The task is to find, among 14 point defects in crystals that contain mercury, a crystal whose change in volume per atom is -1.5 % to within 0.2 %. The change in volume per atom is computed with PBEsol in VASP, one crystal after another. The table below lists the distance to the site's neighbours for each candidate, taken from earlier calculations.

\begin{tabular}{lrrr}
\hline
candidate & crystal structure & defect & mean distance to neighbours (Å) \\
\hline
Zn3CdHg2S6 & P3m1 & B-doped, cell of 36 atoms & 2.00 \\
Mg2HgTe2Se & I-4m2 & Bi-doped, cell of 30 atoms & 3.02 \\
Hg2SeS & P3m1 & Al-doped, cell of 36 atoms & 2.31 \\
Hg2Pt & P4/mmm & Ni-doped, cell of 24 atoms & 2.76 \\
Zn3Hg3SeS5 & P3m1 & Ga-doped, cell of 36 atoms & 2.42 \\
CdHg2Te3 & Imm2 & Bi-doped, cell of 30 atoms & 3.03 \\
Zn4HgTe5 & I-4 & Ga-doped, cell of 40 atoms & 2.74 \\
K2Hg3Ge2S8 & C2 & 12.5\% Cl & 2.28 \\
CdHgTeS & P3m1 & As-doped, cell of 32 atoms & 2.56 \\
Zn3Hg2Te3S2 & R3m & Al-doped, cell of 30 atoms & 2.63 \\
In3Ag3Hg2Te8 & P-4 & Cd-doped, cell of 32 atoms & 2.81 \\
K4HgP2 & R-3m & 25\% Ba, +0.8\% biaxial strain in the (0001) plane & 3.63 \\
Cd2Hg5Te7 & R3m & 20\% In & 2.88 \\
Cu10Hg2Sb4S13 & I-42m & Zn-doped, cell of 29 atoms & 2.34 \\
\hline
\end{tabular}

In earlier work on point defects in crystals that contain mercury, crystals with a larger distance to the site's neighbours mostly had a larger change in volume per atom. We rely on this trend, within point defects in crystals that contain mercury, to pick the next candidate.

1. For As-doped CdHgTeS, the first crystal we calculate, the change in volume per atom is 0.3 %.
2. That is too high, so the next candidate has a smaller distance to the site's neighbours: B-doped Zn3CdHg2S6, with 2.00 Å. It gives -1.4 %.

So this is the crystal we were looking for.